**Volume per atom of Al2SbP (P-4m2) as a function of pressure**

Search over pressure for Al2SbP (P-4m2). Target volume per atom: 24.13 Å³ ± 0.07 Å³. Method PBE+D3, program CP2K. We can compute at 0, 1, 2 and 4 GPa, and at no setting in between.

At 0 GPa the result is 24.80 Å³. Current result: too high. Because pressure lowers the volume per atom, 2 GPa is the setting to try next. The run gives 24.10 Å³. The target is met within tolerance after two runs. No further runs.